This search seeks the thickness of a film with (111) faces for which the mean nearest-neighbour distance of W (bcc) equals 2.479 Å within 0.008 Å. All runs are PBE calculations in VASP. Only the settings 3.6, 7.3, 10.9 and 14.6 Å are available for calculation.

Run 1 is at 14.6 Å and gives 2.635 Å. At the starting setting, which lies at one end of the range, the value came out too high. All remaining candidates lie on one side of this setting. Of these, 10.9 Å was run next. Its result is 2.606 Å. The direction was right, but the step was short. At 7.3 Å, further on, the result is 2.590 Å. The last step went the right way but not far enough. The next run, further on at 3.6 Å, gives 2.482 Å. The target is met within the tolerance. The search ends with this run.